### Adjusting the pressure to obtain the required density in HfPbSO2 (P4/mmm)

For HfPbSO2 (P4/mmm), the pressure is sought at which the density equals 8.65 g/cm³ within 0.04 g/cm³. The search uses PBE as implemented in Quantum ESPRESSO. The set of permitted settings is limited to 0, 3, 6 and 12 GPa, and any run must use one of these.

At 0 GPa, the starting point, the result is 8.43 g/cm³. It is known that pressure raises the density. With the present value too low, the search therefore moves to 3 GPa, which returns 8.65 g/cm³. The target is reached to within tolerance, and the search ends.